**Screening crystals that contain niobium for a target density**

The goal is to find, among 12 crystals that contain niobium, a crystal with a density of 7.3 g/cm³. A deviation of 0.1 g/cm³ is accepted. The density of each candidate is computed separately with LDA in SIESTA. The table below lists the mean atomic mass of each candidate, which is already known.

| candidate | structure | mean atomic mass (u) |
|---|---|---|
| Sc2ZrNbAg4 | Pmm2 | 88 |
| NbW3S8 | P-6m2 | 75 |
| Nb6AlP | Pm-3 | 77 |
| NbSbCl | R3m | 83 |
| TaNb3S8 | R3m | 60 |
| TaNbAl6 | C2/m | 54 |
| NbAl5 | P-3m1 | 38 |
| TaNb3C4 | Pm-3m | 63 |
| Nb4CN2 | I4/mmm | 59 |
| NbW2MoSe8 | Imm2 | 99 |
| NbS | rock salt | 62 |
| NbSiSnC | R3m | 63 |

Earlier results for crystals that contain niobium show that those with a higher mean atomic mass mostly have a higher density. This trend guides the choice of candidates.

1. Candidate one is NbAl5. Its calculated density is 3.9 g/cm³.
2. The value is below the target. The next candidate needs a higher mean atomic mass. Nb6AlP has 77 u and gives 7.9 g/cm³.
3. A straight line through the last two results puts the target at a mean atomic mass of about 71 u. Of the crystals left, NbW3S8 comes nearest with 75 u, and it gives 7.3 g/cm³.

This matches the target of 7.3 g/cm³ within the tolerance. It is the crystal that was sought.